The aim is to find the share of O replaced by N at which the gap between filled and empty levels of TiGe3O8 (C2/m) equals 0.730 eV to within 0.030 eV. Calculations were performed with PBEsol in GPAW 26.7.0 with local orbitals. The computed settings are restricted to 0, 4.17, 6.25 and 12.5 %.

The initial calculation at 12.5 % yields 0.486 eV.

An end setting was used first and its value is too low. Only one side is left to search, and 4.17 % comes next, with 0.730 eV. The result at 4.17 %, 0.730 eV, lies within the tolerance, so the search ends after two runs.